### Finding a target density of states near the Fermi level among crystals of three elements

Our goal is a density of states near the Fermi level of 0.19 states/eV per atom, within 0.02 states/eV per atom, among 16 crystals of three elements. We compute the density of states near the Fermi level of one candidate after another with LDA+SOC in GPAW. Before these calculations, we relax the crystal structures with rev-vdW-DF2.

We already know the mean atomic mass of every candidate, as the table shows.

| candidate | structure | mean atomic mass (u) |
|---|---|---|
| TaReTe4 | P-6m2 | 146.3 |
| AlCuSe2 | Amm2 | 62.1 |
| TaWSe4 | P-6m2 | 113.4 |
| Ga2Ge2Se5 | P-3m1 | 75.5 |
| TaWS4 | P-6m2 | 82.2 |
| TaReSe4 | P-6m2 | 113.8 |
| TaMoSe4 | P-6m2 | 98.8 |
| MoSnTe4 | P-6m2 | 120.8 |
| TaMoS4 | P-6m2 | 67.5 |
| HfWTe4 | P-6m2 | 145.5 |
| ZrMoTe4 | P-6m2 | 116.3 |
| ReWTe4 | P-6m2 | 146.7 |
| Ga2Ge2Te5 | P-3m1 | 102.5 |
| TaMoTe4 | P-6m2 | 131.2 |
| TaReS4 | P-6m2 | 82.6 |
| TaWTe4 | P-6m2 | 145.9 |

Among crystals of three elements, a higher mean atomic mass mostly goes with a higher density of states near the Fermi level, according to earlier results. This guides our next pick. We begin the search with TaWSe4 and obtain 0.41 states/eV per atom. The value is too high. Next comes Ga2Ge2Se5, whose mean atomic mass of 75.5 u is lower, and it gives 0.20 states/eV per atom. We find our crystal in Ga2Ge2Se5, with 0.20 states/eV per atom, after two runs.